Let's search 14 crystals that contain oxygen for one whose band gap comes to 4.414 eV, within 0.200 eV, calculating one candidate at a time with PW91 in GPAW. These calculations start from structures relaxed earlier with another method, namely PBE.

For every candidate, we already know the mean atomic mass, listed here:

| candidate | structure | mean atomic mass (u) |
|---|---|---|
| MgZn2CdO4 | Amm2 | 41.4 |
| SrTiO3 | P4mm | 36.7 |
| Li2AlGaO4 | C2/m | 21.8 |
| SiGeN2O | Cm | 28.9 |
| HfO2 | Pca2_1 | 70.2 |
| ZnAg2O2 | P2_1/c | 62.6 |
| In2Ge2O7 | C2/m | 44.3 |
| ZrTiO4 | I4_1/amd | 33.8 |
| Ba2TaBiO6 | P4/mmm | 76.1 |
| CdCO3 | R-3c | 34.5 |
| In2CdGeO6 | P-6m2 | 51.1 |
| RbAgO | I4/mmm | 69.8 |
| ZrC2O6 | C222 | 23.5 |
| Zr2TiSiO8 | I-4m2 | 32.2 |

Because earlier results for crystals that contain oxygen show a higher mean atomic mass mostly paired with a smaller band gap, the mean atomic mass guides which candidate to try.

The first candidate is In2Ge2O7, and it gives 1.773 eV. The result lies below the target. The next candidate therefore has a lower mean atomic mass, namely Li2AlGaO4 at 21.8 u, and gives 4.578 eV. That matches 4.414 eV, so the search ends here after two runs.